A crystal with a chosen formation energy among crystals of space group P6_3/mmc that contain oxygen

We look for a crystal among 8 crystals of space group P6_3/mmc that contain oxygen with a formation energy of -1.347 eV/atom. A result within 0.070 eV/atom counts. Each candidate is calculated on its own with r2SCAN in GPAW.

The table below lists the volume per atom of each candidate. These values come from earlier calculations.

```
candidate  volume per atom (Å³)
BaTiO3                     14.8
AlBiO3                     12.9
SnO2                       28.4
ScZn4AlO7                  11.3
GeO2                       21.1
SrRuO3                     12.3
BaRuO3                     13.3
LuAlO3                     11.4
```

Among crystals of space group P6_3/mmc that contain oxygen, a larger volume per atom mostly goes with a higher formation energy. This is known from earlier results. It guided my choice. Our first candidate is ScZn4AlO7, with a calculated formation energy of -2.365 eV/atom. The result is below the target. The next candidate should have a larger volume per atom. We choose GeO2, at 21.1 Å³. It gives -1.565 eV/atom. That value is too low. We move to a larger volume per atom and take SnO2, whose volume per atom is 28.4 Å³. The result is -1.356 eV/atom. It meets the target within the tolerance. The search needed three runs to find this crystal.